This search covers 10 crystals of two elements. The goal is a band gap of 2.8 eV, within 0.1 eV. Candidates are calculated one at a time with HSE03 in the unnamed code. The crystal structures were relaxed beforehand with PBEsol.

The mean atomic mass is already known for each candidate. The table lists it.

```
candidate        mean atomic mass (u)
PdS2 (Pa-3)                     56.85
SiO2 (rutile)                   20.03
InAu3 (Pmmn)                   176.43
Ge3P4 (P31c)                    48.83
NbO2 (rutile)                   41.63
NiS (NiAs type)                 45.38
ZnO (wurtzite)                  40.69
SiGe3 (P-4m2)                   61.49
TiO2 (I4/m)                     26.62
CuO (wurtzite)                  39.77
```

The choice is guided by earlier results for crystals of two elements. In those, the mean atomic mass and the band gap mostly move in opposite directions. A higher mean atomic mass therefore points to a smaller band gap.

We begin with SiO2, which gives 7.2 eV.

The result is above the target. The next candidate should have a higher mean atomic mass. We take SiGe3, whose mean atomic mass is 61.49 u. It gives 0.8 eV.

Draw a straight line through the last two points. It meets the target at a mean atomic mass of about 48.53 u. We take Ge3P4, with 48.83 u, which gives 0.5 eV.

With Ge3P4, the result moved in the wrong direction. The rule of thumb failed here. Other factors besides the mean atomic mass must matter. The search goes on. We are below the target. Next is TiO2, with a lower mean atomic mass of 26.62 u. Its result is 2.8 eV.

This crystal meets the tolerance. The search ends after four runs.